Which of 10 crystals of four elements has an effective electron mass of 0.055 mₑ, within 0.010 mₑ? We calculate the effective electron mass with LDA in Quantum ESPRESSO, one candidate after another. A relaxation with PBE provides the crystal structures used here.

Earlier calculations give the band gap of each candidate, as the following table lists.

| candidate | band gap (eV) |
|---|---|
| YScSi2O7 (C2) | 4.50 |
| YScIn2N4 (P-1) | 0.77 |
| ZnPbTeSe (R3m) | 0.80 |
| HfSi2SnO8 (I-4m2) | 2.50 |
| Li2CdGeO4 (C222_1) | 2.31 |
| AlGa2As2P (I-4m2) | 0.87 |
| Y2Sc2InN5 (R3m) | 0.54 |
| AlGaIn2O6 (R3) | 1.77 |
| MgZnCdS3 (P3m1) | 1.38 |
| KLiTa2O6 (Pmm2) | 2.07 |

Earlier results for crystals of four elements show that those with a larger band gap mostly have a larger effective electron mass. This guides the choice of candidates.

Our first calculation, for AlGaIn2O6, gives an effective electron mass of 0.208 mₑ. Since the result is too high, the next candidate has a smaller band gap. We choose AlGa2As2P (0.87 eV) and obtain 0.057 mₑ. The result matches the target within the tolerance, which identifies this crystal as the one sought.